The search covers 9 crystals of space group R-3m that contain tellurium. The goal is a maximum zone-centre phonon frequency without LO shift of 154.5 cm⁻¹, within 7.0 cm⁻¹. Each candidate is calculated in turn with r2SCAN+D3(BJ) in VASP 6.6.1.

The volume per atom of each candidate is known from earlier calculations. The table lists it.

```
candidate  volume per atom (Å³)
Sb2Te3                     32.7
Bi2Te2Se                   32.9
Bi2Te3                     34.9
In2Te3                     30.9
BeTe                       23.4
ZrTe2                      31.2
P2Te2Se                    24.1
MgTe                       32.8
As2Te2Se                   26.4
```

The candidates are crystals of space group R-3m that contain tellurium. In earlier results for such crystals, a larger volume per atom mostly went with a lower maximum zone-centre phonon frequency without LO shift. This rule guides the search.

P2Te2Se goes first and gives 330.8 cm⁻¹.

The result lies above the target. Next is In2Te3, with a larger volume per atom of 30.9 Å³. It gives 155.0 cm⁻¹.

This is the crystal that was sought. The search ends.